Search for the thickness of a hydrogen-capped film with (10-10) faces that gives SiGe (wurtzite) the wanted minimum direct gap

Using VASP 6.6.1 with PBEsol, a series of runs for SiGe (wurtzite) was made to locate the thickness of a hydrogen-capped film with (10-10) faces that gives a minimum direct gap of 0.99 eV to within 0.02 eV. Runs are restricted to 6.8, 10.1, 13.5 and 16.9 Å.

The search begins at 16.9 Å, where the result is 0.53 eV. Here the opening run sat at a limit of the range and came out too low. The search therefore turns to the remaining side, where 10.1 Å gives 0.73 eV. Moving in the same direction but further, to 6.8 Å, yields 0.99 eV. With this value inside the tolerance, the search is complete.

In the table that follows, each run mentioned above appears in the order in which it was performed.

| thickness (Å) | minimum direct gap (eV) |
|---|---|
| 16.9 | 0.53 |
| 10.1 | 0.73 |
| 6.8 | 0.99 |